Finding the thickness of a film with (001) faces that gives W (bcc) a chosen mean nearest-neighbour distance

At which thickness of a film with (001) faces does the mean nearest-neighbour distance of W (bcc) reach 2.7236 Å, within 0.0030 Å? Calculations with MACE-MPA-0 in MACE answer this. Calculations are available only at the following settings: 4.8, 9.6, 14.3 and 19.1 Å.

A first run at 19.1 Å yields 2.7296 Å. Since the first run already sat at one end of the range of settings and its value was too high, the remaining candidates all lie on one side of it. Of these, 9.6 Å comes next, and it gives 2.7089 Å.

The target lies between the results at 9.6 Å and 19.1 Å, so the next run is at 14.3 Å, between the two. It gives 2.7233 Å. That is close enough to 2.7236 Å, and the search stops after three runs.